### Finding the biaxial strain in the (0001) plane at which TaSe2 (CdI2 type) has a given maximum zone-centre phonon frequency without LO shift

We want the maximum zone-centre phonon frequency without LO shift of TaSe2 (CdI2 type) to be 271.68 cm⁻¹, within 0.40 cm⁻¹. The question is which biaxial strain in the (0001) plane gives this. Calculations with PBE+D3(BJ) in GPAW answer it. The runs can be done at -2.25, -1.5, -0.75 and 0 %. No other settings are possible.

We start at -2.25 %. The result is 277.26 cm⁻¹. Step 2. The value from the first run is too high. That run used an end setting, so all remaining settings lie on one side of it. We take -0.75 % next. The result is 271.69 cm⁻¹. That is within the tolerance, and no further run is needed.